## Tuning of CsH (rock salt) toward a target lattice parameter a by means of the share of Cs replaced by Rb

Runs at different values of the share of Cs replaced by Rb were performed with PBEsol in VASP in order to bring the lattice parameter a of CsH (rock salt) to 6.12 Å, within 0.02 Å. Only the settings 0, 25, 50, 75 and 100 % could be sampled in the runs.

The search is started at 25 %, which yields 6.20 Å.

As the value is too high and one run gives no indication of the direction to take, the calculation is repeated at 50 %, yielding 6.12 Å.

The target value, 6.12 Å, is thus reached within the tolerance, and the search was stopped.